Among 12 crystals that contain molybdenum, one with a formation energy of −0.43 eV/atom, within 0.05 eV/atom, is sought. Each candidate gets its own PBEsol calculation in VASP 6.6.1.

Candidates with their known mean atomic mass:

\begin{tabular}{lrr}
\hline
candidate & structure & mean atomic mass (u) \\
\hline
WMoSbAsP2 & Cm & 89.74 \\
Sr3TiMoO7 & I4mm & 43.22 \\
Co3MoGe4 & R3 & 70.41 \\
TiMoN2 & Pmm2 & 42.96 \\
MoTeO6 & P4/mmm & 39.94 \\
Co2RuMo & P4/mmm & 78.72 \\
TiW2MoGe8 & Pm & 91.04 \\
NiRuWMo & Pmm2 & 109.89 \\
NbIr2MoSi2 & Pmn2\_1 & 104.91 \\
WMoB4 & R-3m & 53.84 \\
WMo3 & P4/mmm & 117.92 \\
TaCoRuMo & Pmmm & 109.23 \\
\hline
\end{tabular}

For crystals that contain molybdenum, earlier calculations found a higher formation energy mostly where the mean atomic mass is higher. The next candidate is picked on that basis.

A first calculation for WMoSbAsP2 gives −0.19 eV/atom.

That is too high, so the next candidate should have a lower mean atomic mass: Co2RuMo, with 78.72 u, which gives −0.02 eV/atom.

Contrary to the rule of thumb, Co2RuMo moved away from the target, so the mean atomic mass is not all that matters. The search continues. Since the value is too high, WMoB4 is tried next for its lower mean atomic mass of 53.84 u. It gives −0.44 eV/atom.

Found after three runs: this crystal is within the tolerance of the target value.